This search fixes the pressure for which TiSi (Pnma) reaches a density of 4.259 g/cm³, give or take 0.010 g/cm³. Calculations: PBE, VASP 6.6.1. The setup allows runs at 0, 2, 4 and 6 GPa and at no other settings.

At 0 GPa the calculation returns 4.230 g/cm³.

The current value is too low. Because pressure raises the density, the search continues with 2 GPa and gets 4.287 g/cm³.

The available settings offer no match. 0 GPa and 2 GPa are neighbours whose results enclose 4.259 g/cm³, and both miss it by more than the tolerance. The nearest is 2 GPa, which gives 4.287 g/cm³, and a straight line between the results crosses the target near 1.0 GPa.